**Search over pressure for a target elastic constant C12 in CdSe (wurtzite)**

Calculations with PBEsol in VASP 6.6.1 were used to determine at which pressure the elastic constant C12 of CdSe (wurtzite) comes to 50 GPa, within 1 GPa. Runs are available at 0, 1, 2 and 4 GPa and at no other settings, which means the setting in question can only be one of these.

The first run, at 0 GPa, gives 45 GPa.

The first run sat at one end of the available settings, and its value came out too low. That left settings on one side only, so the search moved to 1 GPa, which gave 50 GPa.

This lies within the tolerance, so the search ends here after two runs.